Among 14 crystals that contain germanium, I looked for one with a density of 5.895 g/cm³ to within 0.400 g/cm³. The calculations were done with PBE in SIESTA, one candidate at a time.

Here are the candidates with their mean atomic masses, which are known in advance:

| candidate | mean atomic mass (u) |
|---|---|
| HfTi2GeO8 (C222) | 39.6 |
| PdIr5SiGe2 (Amm2) | 137.9 |
| NiPdSiGe (Pm) | 66.5 |
| ZrTiGe2O6 (Fm-3m) | 38.0 |
| Y3Ge2F (P-4m2) | 71.8 |
| SiGeSn4O8 (P3m1) | 50.3 |
| PdPt5SiGe2 (Amm2) | 139.5 |
| ZrHfGe2O6 (P4/mmm) | 51.1 |
| Ru4Ge3Pb (R3) | 103.7 |
| NiPd2PtSi3Ge (Pm) | 77.9 |
| YAgGe (P-62m) | 89.8 |
| SiGeSnO6 (P1) | 35.0 |
| Ni2Ge (Pnma) | 63.3 |
| SiGePbO6 (P2) | 44.9 |

The choice was guided by earlier results for crystals that contain germanium, where those with a higher mean atomic mass mostly had a higher density.

The first calculation, for YAgGe, gave 7.073 g/cm³.

Too high, so the search moved to a lower mean atomic mass. The next candidate, NiPd2PtSi3Ge with 77.9 u, gave 8.651 g/cm³.

The result for NiPd2PtSi3Ge did not follow the rule of thumb and moved away from the target. The mean atomic mass is clearly not the only thing that matters, so I kept going. Since the result is above the target, I moved to a lower mean atomic mass and took ZrHfGe2O6 (51.1 u), which gave 6.069 g/cm³.

Since that is close enough to 5.895 g/cm³, this crystal is the one the search was meant to find, and the search ends after three runs.